For LiNbS2 (P6_3/mmc), the pressure is varied until the density is 4.374 g/cm³ within 0.020 g/cm³. All runs use MACE-MPA-0 in MACE 0.3.16. Calculations can be run at 0, 2, 4 and 8 GPa only.

First run at 0 GPa: 4.265 g/cm³. The value so far is too low. Since pressure raises the density, the next run uses 2 GPa, which gives 4.368 g/cm³. The result is within the tolerance, and the search stops.